Among 11 films that contain magnesium, the one with an ionisation energy of 3.4 eV, within 0.1 eV, is sought. The ionisation energy is calculated for one candidate at a time, with LDA in CP2K. Before these calculations, the structures had been relaxed with r2SCAN.

Earlier work provides band gap for each candidate, as listed in the following table.

```
candidate          crystal structure    film  band gap (eV)
MgZnO2(010)                       Cm   4.9 Å            2.0
MgInBr3(001)                    Pnma  15.1 Å            2.0
Mg2Ge(111)              antifluorite  11.0 Å            0.5
Cs2MgCdBr6(10-10)              P-3m1   6.6 Å            3.4
MgZn2Te3(11-20)                 P3m1   6.5 Å            1.8
MgCd2C3N6(010)                  C2/m   5.2 Å            2.1
MgS(10-10)                    P6_3mc   3.5 Å            1.0
MgCdSe2(11-20)                  R-3m   3.9 Å            1.2
MgZn2Se3(11-20)                 P3m1   8.1 Å            2.0
MgTiO3(0001)                     R-3   9.2 Å            3.6
Mg3Se2S(10-10)                 P-3m1   6.6 Å            0.6
```

Among films that contain magnesium, a larger band gap has mostly been found together with a higher ionisation energy. The choice of candidates is guided by this.

1. The search begins with MgZnO2(010). It gives 5.8 eV.
2. This is too high. So a crystal with a smaller band gap is taken next: Mg3Se2S(10-10), with 0.6 eV. It gives 4.4 eV.
3. The result is too high. A smaller band gap is therefore sought. Mg2Ge(111) is chosen (0.5 eV), and it gives 3.4 eV.

This crystal meets the requirement. The search is finished after three runs.